## Finding a crystal with a chosen formation energy among crystals of space group Cm

Our goal is a crystal with a formation energy of -3.096 eV/atom, within 0.100 eV/atom, chosen from 9 crystals of space group Cm. The calculations use LDA in VASP, and we run them for one candidate at a time. The table below lists the mean nearest-neighbour distance of each candidate, known from earlier calculations.

| candidate | mean nearest-neighbour distance (Å) |
|---|---|
| BaTaNb2O6 | 2.058 |
| BiSb3Te4S2 | 2.841 |
| Al2InN3 | 1.919 |
| AlIn3P4 | 2.439 |
| ZrSiN2O | 1.769 |
| Sc2GaPO7 | 1.719 |
| Ge2Sb2Se5 | 2.666 |
| TaNb5Bi6 | 2.836 |
| TaSiGe | 2.674 |

Among crystals of space group Cm, a larger mean nearest-neighbour distance mostly goes together with a higher formation energy, as earlier results show. This gives us a useful hint for choosing the next candidate.

First we take TaSiGe, for which the formation energy is -0.363 eV/atom. The result is above the target. Moving to a smaller mean nearest-neighbour distance leads to Sc2GaPO7, whose mean nearest-neighbour distance is 1.719 Å. The calculation gives -3.159 eV/atom. Sc2GaPO7 meets the target with -3.159 eV/atom. The search took two runs.